Adjustment of the lattice parameter b of CaMgF4 (Cmc2_1) by pressure

At which pressure does the lattice parameter b of CaMgF4 (Cmc2_1) come to 13.83 Å, to within 0.06 Å? Calculations with PET-OMat-S+D3(BJ) in UPET are used to answer this. Calculations are available only at the following settings: 0, 4, 8 and 16 GPa.

The search begins at 0 GPa, where the result is 14.57 Å. So far the result is too high. It is known that pressure usually shortens the lattice parameters. The search therefore moves to 8 GPa, which yields 13.84 Å. This is close enough to the target of 13.83 Å to satisfy the tolerance. The search therefore ends, having required two runs.